# SnSiO4 (C2): solving for the biaxial strain in the (010) plane at a given volume per atom

We want the biaxial strain in the (010) plane at which SnSiO4 (C2) has a volume per atom of 16.942 Å³, to within 0.040 Å³. The runs use LDA in CP2K. The available settings are 0, +1, +2 and +3 %. There are no runs at any other setting.

Starting point: 0 %, which gives 16.472 Å³. We know that stretching a crystal usually gives it more volume. With the current value too low, that points to +1 %, and the run there gives 16.740 Å³.

A linear estimate from the last two runs gives about +1.8 %. The closest available setting is +2 %, and it gives 16.956 Å³. Inside the tolerance. The search finishes after three runs.

The table lists every run described above, in the order in which they were made.

| strain (%) | volume per atom (Å³) |
|---|---|
| 0 | 16.472 |
| 1 | 16.740 |
| 2 | 16.956 |